# Screening crystals that contain nitrogen for a target minimum direct gap

The question was which of these 13 crystals that contain nitrogen has a minimum direct gap of 2.310 eV, give or take 0.090 eV. I ran the candidates one by one with WC in GPAW. The structures were relaxed with PBEsol before these calculations. Each candidate's mean atomic mass was already available:

| candidate | mean atomic mass (u) |
|---|---|
| ScGaN2 (P3m1) | 36 |
| MgGe2SnN4 (Cm) | 43 |
| Si3Ge2SnN8 (C2) | 33 |
| Si3N4 (P6_3/m) | 20 |
| Al2GaP2N (I-4m2) | 33 |
| CaBe2N2 (P-3m1) | 17 |
| GaAlN2 (P3m1) | 31 |
| InBN2 (P-4m2) | 38 |
| CdGe2SnN4 (Cm) | 54 |
| AlGa5N6 (P31m) | 38 |
| AlGa3In2N6 (P3m1) | 46 |
| ZnGeN2 (Pna2_1) | 42 |
| Li3InH8N4 (I-4) | 12 |

Earlier results help here. For crystals that contain nitrogen, those with a higher mean atomic mass mostly show a smaller minimum direct gap. So the mean atomic mass guides the search.

1. First up was AlGa3In2N6. The result was 0.675 eV.
2. That is too low, so I picked a crystal with a lower mean atomic mass: GaAlN2, at 31 u. It gave 2.868 eV.
3. A straight line through the two latest results hits the target at a mean atomic mass of about 35 u. The best match left is ScGaN2, at 36 u, and it gave 2.279 eV.

This one fits, so I stopped here.